Calculations with HSE06 in VASP 6.6.1 are used to find the biaxial strain in the (001) plane at which ZnTe (zinc blende) has a band gap of 1.90 eV, within 0.01 eV. The calculations were performed on structures relaxed in advance with PBE. Calculations can be carried out at -0.75, 0, +0.75 and +1.5 % and at no other settings.

A value of 1.97 eV results from the initial run at 0 %. The value lies above the target. To establish the direction, a further run is made at −0.75 %, which gives 1.99 eV. The search is reversed after a step in the wrong direction, and +0.75 % is calculated next, giving 1.90 eV. With this, 1.90 eV is reached within the tolerance, and no further setting is tried.